At which strain along [111] under uniaxial stress does the minimum direct gap of BaSe (rock salt) come to 3.96 eV, within 0.01 eV? This is found out here by a series of calculations with GLLB-SC, carried out in GPAW 26.7.0. The crystal structures used here had been relaxed beforehand with a different method, PBEsol. The choice of settings is limited, since a run can be set up only at -3, -2, -1 and 0 %.

First, the calculation is run at 0 %, giving 4.10 eV. The search was started at an extreme setting, and the result came out too high. Only one direction is left open. With -1 %, the next run yields 4.06 eV. A linear estimate from the last two runs puts the target at about -3.5 %. Since the nearest setting that can be used is -3 %, the next run is made there. It gives 3.96 eV. The target is therefore met within the tolerance, and the search ends here after three runs.

All runs described above are listed in the table below, in the order in which they were made.

| strain (%) | minimum direct gap (eV) |
|---|---|
| 0 | 4.10 |
| -1 | 4.06 |
| -3 | 3.96 |